Screening crystals of three elements for a target maximum zone-centre phonon frequency without LO shift

The target is a maximum zone-centre phonon frequency without LO shift of 352.5 cm⁻¹ ± 10.0 cm⁻¹. Among 10 crystals of three elements, candidates are calculated one by one using MACE-MPA-0+D3(BJ) (MACE). For each candidate, the volume per atom is available from earlier calculations and is given in the table below.

| candidate | volume per atom (Å³) |
|---|---|
| Zn5Te3Se2 (Cm) | 26.1 |
| Ce2TiO6 (P-3m1) | 12.0 |
| Sc3In2N5 (R-3m) | 11.7 |
| Sc2TeSe2 (R3m) | 24.3 |
| ScInO3 (P6_3/mmc) | 12.9 |
| LaLuSe3 (Pnma) | 26.4 |
| HfTiS4 (P-3m1) | 20.3 |
| Bi4Te3S3 (P2/m) | 30.0 |
| Cs3AgO (P6_3/mmc) | 37.8 |
| BiSb3Te6 (Pm) | 32.2 |

The selection is guided by earlier results for crystals of three elements: in these, the maximum zone-centre phonon frequency without LO shift mostly falls as the volume per atom rises. The first candidate, LaLuSe3, gives a maximum zone-centre phonon frequency without LO shift of 207.0 cm⁻¹. The last value lies below the target. Moving to a smaller volume per atom, HfTiS4 (20.3 Å³) is calculated, and 350.1 cm⁻¹ is obtained. With this result, the crystal matching the target of 352.5 cm⁻¹ is found.